**A search of crystals of space group P6_3/mmc by electronic permittivity**

There are 10 crystals of space group P6_3/mmc to choose from. The target is an electronic permittivity of 5.1, with a tolerance of 0.1. The candidates are calculated one after another with PBEsol in the unnamed plane-wave code. The next table shows one value per candidate. It is the minimum direct gap, taken from earlier calculations.

```
candidate  minimum direct gap (eV)
Ba3BPO3                      1.663
AlAgO2                       2.615
SrO                          2.609
AlAuS2                       1.654
GaCuO2                       1.659
LiLaO2                       3.332
CsCaBr3                      4.107
YAlO3                        3.944
LiYO2                        3.362
CaTe                         2.341
```

Earlier results for crystals of space group P6_3/mmc show a trend. Those with a larger minimum direct gap mostly have a lower electronic permittivity. We use this to guide the choice. The first crystal to be calculated is LiLaO2. It gives 3.6. The last result is below the target. So I looked for a smaller minimum direct gap. CaTe has a minimum direct gap of 2.341 eV and gives 5.1. The target of 5.1 is met within the tolerance. The search over crystals took two runs.